Biaxial strain in the (0001) plane needed to reach a target volume per atom in SrZrN2 (R-3m)

At which biaxial strain in the (0001) plane does the volume per atom of SrZrN2 (R-3m) reach 13.964 Å³, within 0.030 Å³? This is answered here by calculations with PET-MAD-S 1.6 in UPET 0.3.1. For this question, results exist at -2.4, -1.6, -0.8 and 0 % only.

At -1.6 %, the starting point, the result is 14.166 Å³.

Because stretching a crystal usually gives it more volume, a result that is too high tells us which side to search on. The next run uses -2.4 % and gives 13.981 Å³.

The value is within the tolerance, which completes the search after two runs.